At which biaxial strain in the (001) plane does the minimum direct gap of K2Li3GaO4 (P2_1/c) come to 3.53 eV, within 0.01 eV? Calculations with PBE, run in Quantum ESPRESSO, are used to find out. Runs can be carried out at -1.6, -0.8, 0, +0.8 and +1.6 %, and nowhere in between.

Starting at 0 %, the result is 3.47 eV. The result falls short of the target, and a second point is needed to see which way to go. At +0.8 % the value is 3.41 eV.

The last two runs, joined by a straight line, reach the target at approximately -0.80 %. The next run is therefore at -0.8 %, which gives 3.53 eV. As this is within the tolerance around the target, the search ends.